The question is which of 11 crystals that contain zinc has a band gap of 1.106 eV, to within 0.050 eV. Candidates are calculated one after the other with PW91 in GPAW. The geometries used here come from an earlier relaxation with r2SCAN.

The candidates and their known mean atomic masses are listed below.

| candidate | structure | mean atomic mass (u) |
|---|---|---|
| Zn4Cd2Se3S3 | Cm | 68.3 |
| ZnBeHgTe3 | Cm | 109.6 |
| Zn2CdHg2Te5 | Imm2 | 128.2 |
| ZnSiBi2 | I-42d | 127.9 |
| ZnCd6HgSe8 | P1 | 98.3 |
| Zn2TeSe | P3m1 | 84.3 |
| Zn4Cd2Te2SeS3 | Cm | 76.4 |
| ZnCdSi2Bi4 | I-4 | 133.7 |
| Zn4SiGeSn2N8 | P1 | 44.5 |
| Mg3Zn5Te8 | Pm | 88.8 |
| MgZnSi2As4 | I-4 | 55.7 |

For crystals that contain zinc, the band gap has mostly decreased as the mean atomic mass increased in earlier results. The choice of the next candidate follows this pattern.

First, ZnCd6HgSe8 is examined. Its band gap is 0.399 eV.

Since the result is too low, a candidate with a lower mean atomic mass is chosen. MgZnSi2As4 has a mean atomic mass of 55.7 u and gives 1.130 eV.

It meets the target of 1.106 eV within the tolerance. The search ends after two runs.